### TiMo3C4 (C2/m): locating the biaxial strain in the (001) plane that yields a chosen volume per atom

The question is at which biaxial strain in the (001) plane the volume per atom of TiMo3C4 (C2/m) reaches 10.01 Å³, within 0.01 Å³. Calculations with PET-OMAD-S in UPET 0.3.1 are used to answer it. Only the settings -1, -0.5, 0, +0.5 and +1 % were available for the calculations.

Starting at 0 %, the calculation yielded 10.07 Å³. It is known that stretching a crystal usually gives it more volume. As the present value is too high, the search moved to −0.5 %, which gave 10.01 Å³. This result falls within the accepted tolerance around the target of 10.01 Å³. No further setting was tested.